We search 11 crystals that contain magnesium for a shear modulus of 12.15 GPa, within 2.00 GPa, calculating one candidate at a time with MACE-MPA-0 in MACE 0.3.16. Known from earlier work, the formation energy of each candidate is shown below.

| candidate | structure | formation energy (eV/atom) |
|---|---|---|
| CaMg4Mn | P-6m2 | 0.1963 |
| Mg3CuO4 | Cm | -2.2153 |
| MgGeAs2 | I-42d | -0.2663 |
| Mg4CoNi | C222 | -0.0545 |
| MgGeN2 | I-42d | -0.6157 |
| Mg4HfSiO8 | F-43m | -2.9783 |
| LaMgPO | R-3m | -2.1112 |
| MgGeSeC | R3m | 0.2653 |
| Mg6SO5 | P2/m | -2.4177 |
| Mg3HgSe2S2 | P3m1 | -1.0174 |
| Mg2ZnCdSe4 | R-3m | -0.8244 |

Previous work on crystals that contain magnesium shows that their formation energies and shear moduli mostly move in opposite directions, which guides the selection.

The first candidate is Mg4CoNi, with a shear modulus of 23.88 GPa.

The last value is too high. A higher formation energy points to MgGeSeC, at 0.2653 eV/atom, which gives 13.40 GPa.

Its value matches the target of 12.15 GPa within the tolerance, so this is the crystal the search looked for.